For YAl2InN4 (P-42m), we search for the share of N replaced by C that brings the maximum gap near the Fermi level to 0.79 eV, allowing a deviation of 0.04 eV. All runs use PBE in SIESTA. The atomic positions and cell shapes come from an earlier relaxation with PBEsol. Only the following settings are available for runs: 0, 6.25, 12.5 and 25 %.

The first run, at 25 %, gives 0.67 eV.
An initial calculation at the limit of the range gave a value below the target. Only settings in one direction are therefore left, and 6.25 % follows with 0.91 eV.
From a straight line through the last two points we estimate 15.6 %. The closest setting available is 12.5 %, giving 0.77 eV.
That is within the tolerance, and the search is complete.

For reference, all runs are collected in the following table in the order they were made.

| share replaced (%) | max. gap near the Fermi level (eV) |
|---|---|
| 25 | 0.67 |
| 6.25 | 0.91 |
| 12.5 | 0.77 |